The task is to find which of 10 crystals of space group Im-3m has a longitudinal speed of sound of 1.957 km/s, within 0.200 km/s. For this, the longitudinal speed of sound of one candidate after another is calculated with PET-MAD-S 1.6, using UPET 0.3.1. The mean atomic mass of each candidate is already known and is listed in the following table.

| candidate | mean atomic mass (u) |
|---|---|
| Nb3W5 | 150 |
| Al3GaF12 | 24 |
| Cs3RbI4 | 124 |
| Al4CoRu3 | 59 |
| Cs3RbCl4 | 78 |
| Ta7Nb | 170 |
| Cs3RbBr4 | 100 |
| Al4RhRu3 | 64 |
| CsRb3Au4 | 147 |
| Al4Co3Ru | 48 |

From earlier results it is known that, for crystals of space group Im-3m, the longitudinal speed of sound is mostly lower when the mean atomic mass is higher. This rule, which is limited to crystals of space group Im-3m, is followed here.

The first candidate is Cs3RbI4, for which a longitudinal speed of sound of 2.296 km/s is obtained.

The result lies above the target. For this reason CsRb3Au4 is taken next, as its mean atomic mass is higher (147 u). A value of 1.871 km/s is obtained.

Since the result is close enough to the target, 1.957 km/s, this crystal is taken as the answer.